### The transverse speed of sound across crystals of two elements and the search for a desired value

Calculations with UPET, using PET-MAD-S 1.6, are performed candidate by candidate in order to find which of 12 crystals of two elements has a transverse speed of sound of 1.889 km/s, within 0.100 km/s. The table below gives the mean atomic mass of each candidate, which is known in advance.

```json
[
  {"candidate": "NbB2", "structure": "P6/mmm", "mean atomic mass (u)": 38},
  {"candidate": "CdAu4", "structure": "R-3m", "mean atomic mass (u)": 180},
  {"candidate": "CsBr", "structure": "CsCl type", "mean atomic mass (u)": 106},
  {"candidate": "TaP", "structure": "I4_1md", "mean atomic mass (u)": 106},
  {"candidate": "LiI", "structure": "rock salt", "mean atomic mass (u)": 67},
  {"candidate": "Al2S3", "structure": "R-3c", "mean atomic mass (u)": 30},
  {"candidate": "Zr2Zn", "structure": "I4/mmm", "mean atomic mass (u)": 83},
  {"candidate": "Si11Ge", "structure": "Cm", "mean atomic mass (u)": 32},
  {"candidate": "CdSe", "structure": "rock salt", "mean atomic mass (u)": 96},
  {"candidate": "ZrV2", "structure": "cubic Laves", "mean atomic mass (u)": 64},
  {"candidate": "InSb", "structure": "zinc blende", "mean atomic mass (u)": 118},
  {"candidate": "MgSe", "structure": "rock salt", "mean atomic mass (u)": 52}
]
```

The choice is guided by earlier results for crystals of two elements, in which the transverse speed of sound is mostly lower where the mean atomic mass is higher.

Starting with ZrV2, one obtains a transverse speed of sound of 2.163 km/s.

Being too high, the result points towards a higher mean atomic mass. The choice falls on LiI (67 u), which gives 1.907 km/s.

This is the crystal that was looked for, and no further candidates need be examined.